Candidates from films that contain potassium with a target electron affinity

The aim is to find, among 15 films that contain potassium, one with an electron affinity of 3.399 eV, within 0.100 eV. Candidates are calculated one by one with PBE in GPAW.

Candidates and their band gap, from prior calculations:

| candidate | crystal structure | film | band gap (eV) |
|---|---|---|---|
| KCaCO3F(11-20) | P-6m2 | 10.3 Å | 3.96 |
| KTlI2(110) | P4/mmm | 9.2 Å | 2.34 |
| KClO3(100) | Pnma | 20.7 Å | 5.34 |
| RbKH2(001) | – | 11 Å, Rb at the surface | 2.41 |
| Rb2KScH6(110) | Fm-3m | 6.5 Å | 3.02 |
| K2PdCl6(111) | Fm-3m | 17.2 Å | 1.25 |
| RbKY2F8(11-20) | – | 8 Å, Rb at the surface | 6.38 |
| Rb2KI3(001) | – | 11 Å, Rb at the surface | 3.92 |
| K4NaCl5(100) | C2/m | 19.1 Å | 3.70 |
| CsKSnCl6(110) | F-43m | 3.7 Å | 2.99 |
| KNaH2(001) | – | 11 Å, Na at the surface | 2.88 |
| KInTe2(101) | I4/mcm | 5.7 Å | 1.83 |
| KYS2(11-20) | R-3m | 6.1 Å | 1.81 |
| KMgSb(100) | P4/nmm | 14.5 Å | 1.01 |
| K2SiPbTe4(010) | C2/m | 6.3 Å | 0.16 |

Among films that contain potassium, a larger band gap mostly goes with a smaller electron affinity, according to earlier results. The search uses this. Run 1 is KTlI2(110). Its electron affinity is 2.844 eV. This is too low, so the next candidate has a smaller band gap: KYS2(11-20), with 1.81 eV. It gives 2.462 eV. The result for KYS2(11-20) moved away from the target, against the rule of thumb. Band gap alone does not decide the outcome. The search continues. To bring the value up, K2SiPbTe4(010) is taken next, with a smaller band gap of 0.16 eV. It gives 3.352 eV. The target value 3.399 eV is met by this crystal, and the search stops.